The task is to pick from 13 crystals that contain indium the one whose minimum direct gap comes within 0.10 eV of 0.68 eV. Calculations with WC in Quantum ESPRESSO are run for one candidate at a time. The calculations were done on structures relaxed beforehand with a separate method, r2SCAN.

The mean atomic mass is already known for every candidate and is listed in the table below.

| candidate | structure | mean atomic mass (u) |
|---|---|---|
| AlInO3 | R3c | 37.96 |
| YInSi2O7 | C2 | 33.81 |
| Y2ScInN4 | P4mm | 49.20 |
| Al3InAs4 | I-42m | 61.93 |
| GaInAg2O4 | P-3m1 | 58.03 |
| Zn2Al3InO8 | R-3m | 32.47 |
| Al3InSb4 | I-42m | 85.35 |
| Al3InP4 | I-42m | 39.96 |
| GaIn4P5 | I-4 | 68.39 |
| ScInN2 | P4/mmm | 46.95 |
| Al2InBN4 | P3m1 | 29.45 |
| Sc2AlInO6 | R3 | 32.77 |
| In2O3 | R-3c | 55.53 |

Earlier results for crystals that contain indium show that mean atomic mass and minimum direct gap mostly move in opposite directions, so that a higher mean atomic mass tends to go with a smaller value of minimum direct gap. We use this to guide the choice among the candidates.

1. The first candidate is Zn2Al3InO8, and its minimum direct gap comes out as 2.87 eV.
2. This is too high, so we turn to a crystal with a higher mean atomic mass: GaIn4P5, whose mean atomic mass is 68.39 u. It gives 0.62 eV.

GaIn4P5 meets the target with 0.62 eV, after two runs.